## Which of the point defects in crystals that contain molybdenum has the wanted change in volume per atom

One candidate at a time, optB88-vdW calculations in CP2K give the change in volume per atom of 11 point defects in crystals that contain molybdenum until one reaches 2.6 %, within 0.2 %. Known from earlier calculations, the distance to the site's neighbours values of the candidates are as follows.

```
candidate   crystal structure                      defect  mean distance to neighbours (Å)
WMoS4                    Pmma   P-doped, cell of 24 atoms                           2.4329
Mo                        bcc                     12.5% W                           2.7476
TaMoS4                  P-6m2   I-doped, cell of 24 atoms                           2.8079
W3MoTe4Se4                 Pm  As-doped, cell of 24 atoms                           2.6412
WMoTe2Se2                  Pm                     12.5% I                           2.8871
MoS2                 P6_3/mmc                    6.25% Cl                           2.5490
Nb2WMoS8                 Pmm2  Ta-doped, cell of 24 atoms                           2.4641
ReWMo2S8                 Pmm2                     6.25% P                           2.4505
NbW2MoS8                P-6m2                    12.5% Sb                           3.0385
Nb2AlMo2C3           P6_3/mmc                       25% W                           2.0972
TaMo2C3                 P-6m2                     4.17% S                           2.3735
```

Earlier results for point defects in crystals that contain molybdenum show that a larger distance to the site's neighbours mostly goes with a larger change in volume per atom. This guides the choice.

To begin, ReWMo2S8 with 6.25% P was calculated. It gives -1.2 %.

Too low. A crystal with a larger distance to the site's neighbours comes next: WMoTe2Se2 with 12.5% I, at 2.8871 Å. It gives 3.4 %.

A straight line through the last two results puts the target at a distance to the site's neighbours of about 2.8112 Å. Closest among those left is I-doped TaMoS4 (2.8079 Å), which gives 2.5 %.

That matches 2.6 % within the tolerance, so this is the crystal.